Out of 14 crystals that contain silicon, one with a minimum direct gap of 4.140 eV is wanted, within 0.200 eV. The minimum direct gap of each candidate is calculated separately, with r2SCAN in the unnamed plane-wave code. The following table gives the volume per atom of the candidates, based on earlier calculations.

| candidate | volume per atom (Å³) |
|---|---|
| CdCu2SiSeS3 (Cm) | 19.86 |
| Sc2SiGeO7 (Cm) | 11.97 |
| SiSn (P6_3mc) | 27.20 |
| LaSiO (R-3m) | 20.23 |
| GaCuSiSe4 (I-4) | 23.27 |
| Si4Ge5Sn (I-4m2) | 22.65 |
| Hf4SiGeSn2O16 (P-4m2) | 12.13 |
| Al2SiO5 (Cmcm) | 9.20 |
| Si2Ge (C2/m) | 20.95 |
| SiGeO4 (Cmmm) | 8.53 |
| Sr3SiS (P3m1) | 35.01 |
| HfSiGeSnO8 (Imm2) | 10.40 |
| Si2GeSn (P31m) | 24.08 |
| Si7Sn (Cm) | 21.73 |

In earlier results for crystals that contain silicon, the volume per atom and the minimum direct gap mostly move in opposite directions, so that a larger volume per atom tends to mean a smaller minimum direct gap. The candidates are picked with this in mind.

1. The first candidate is HfSiGeSnO8, and its minimum direct gap comes out at 2.763 eV.
2. This is too low, so the next candidate has a smaller volume per atom: SiGeO4, whose volume per atom is 8.53 Å³. It gives 4.058 eV.

With this result, the search for a crystal near 4.140 eV is complete.